The effective hole mass of 8 crystals of space group Cm that contain selenium is calculated one by one with PBE+D3(BJ) (VASP 6.6.1) until one reaches 0.37 mₑ within 0.03 mₑ.

Earlier calculations give the following band gap for the candidates.

```
candidate    band gap (eV)
PtSn2Se5S            0.597
In6TeSe2S3           0.395
Si2Se3S              1.713
Al2In4Se3S3          1.260
Hf4Se5S3             0.382
Hf2Sn2Se5S3          0.473
Al6TeSe2S3           1.246
Al6Se5S              1.171
```

Guide for the search: in earlier results for crystals of space group Cm that contain selenium, effective hole mass mostly rises with band gap, a larger band gap going with a larger effective hole mass.

Began with In6TeSe2S3, which gives 0.15 mₑ.

To bring the result up, PtSn2Se5S is calculated next, with a larger band gap of 0.597 eV. It gives 0.23 mₑ.

Below target, so larger band gap next: Al6Se5S, band gap 1.171 eV, gives 0.45 mₑ.

After three runs, the search ends here. Judging by the results to date and the rule used to choose candidates, the band gap of the wanted crystal should lie between 0.597 eV and 1.171 eV, but no remaining candidate has a band gap in that interval. The nearest was Al6Se5S, with 0.45 mₑ.